At which pressure does the density of VPbN2 (R-3m) equal 9.463 g/cm³, within 0.040 g/cm³? PET-OMat-S calculations in UPET 0.3.1 are used to answer this. Runs are available at 0, 4, 8 and 12 GPa and at no intermediate or further settings.

Starting at 0 GPa, the calculated value is 9.126 g/cm³.

So far the result is too low. From physics, pressure raises the density. Accordingly, 8 GPa was run next, and it gave 9.697 g/cm³.

From the last two runs, a linear estimate gives roughly 4.7 GPa. The next run is therefore at 4 GPa, the nearest possible setting, and gives 9.456 g/cm³.

This is within the tolerance, so the search ends after three runs.